### Finding the thickness of a film with (10-10) faces that gives BeO (wurtzite) a chosen electron affinity

The electron affinity of BeO (wurtzite) should come to 1.097 eV, within 0.006 eV. The question is which thickness of a film with (10-10) faces achieves this. Runs with HSE06@PBE in GPAW 26.7.0 are used to find out. The crystal structures were relaxed beforehand with PBEsol. Only 4.7, 9.3, 14 and 18.7 Å can be used. Other settings are not available for runs.

The opening run uses 14 Å. It yields 1.081 eV. The value is too low. With only one run, the right direction is unclear. The second run, at 18.7 Å, gives 1.072 eV. The last step went the wrong way. The next run is at 9.3 Å, on the other side. It gives 1.098 eV. That is close enough to 1.097 eV. No further runs are needed.